To find a crystal among 15 crystals of space group R3m whose maximum zone-centre phonon frequency without LO shift equals 252.6 cm⁻¹ within 20.0 cm⁻¹, we calculated the maximum zone-centre phonon frequency without LO shift candidate by candidate using PBE in VASP. Values of the mean nearest-neighbour distance for all candidates are available from earlier calculations and are listed below.

```
candidate	mean nearest-neighbour distance (Å)
Zn4Te3Se	2.60
In2AsN	2.35
TiPbSb2	2.75
ZnAlInO4	1.97
CrAgS2	2.41
MgAlGaSe4	2.50
InGaZnO4	2.01
Al2Ga2SbAs3	2.51
GaAlSb2	2.69
CsKICl	3.45
CsNaICl	3.25
CsRbICl	3.55
NaLiBrCl	2.74
ZrTiSn2O6	2.02
MnCdSe2	2.58
```

Earlier results for crystals of space group R3m show that those with a larger mean nearest-neighbour distance mostly have a lower maximum zone-centre phonon frequency without LO shift, and this trend guided the choice among the candidates.

1. The initial calculation, for ZnAlInO4, gives 653.6 cm⁻¹.
2. The value exceeds the target, and we therefore selected TiPbSb2, whose mean nearest-neighbour distance of 2.75 Å is larger. Its calculation gives 254.4 cm⁻¹.

With agreement within the tolerance, this crystal is the one sought, found after two runs.